## Finding the pressure that gives KHf2BiO6 (Amm2) a chosen band gap

Using PBE in Quantum ESPRESSO 7.5, I searched for the pressure at which KHf2BiO6 (Amm2) has a band gap of 3.70 eV, within 0.01 eV. I had relaxed the crystal structures with PBEsol before these calculations. My runs can be set up at 0, 5, 10 and 15 GPa and nowhere else.

At 15 GPa, the first run gives 3.82 eV. My first run used a setting at one end of the range, and its value came out too high. That leaves only the settings on one side, so I ran 10 GPa next. It gives 3.77 eV. The linear estimate from the last two runs is about 3.0 GPa. I used 5 GPa, the nearest setting available, and it gives 3.70 eV. The result meets the target of 3.70 eV within the tolerance, so the search ends after three runs.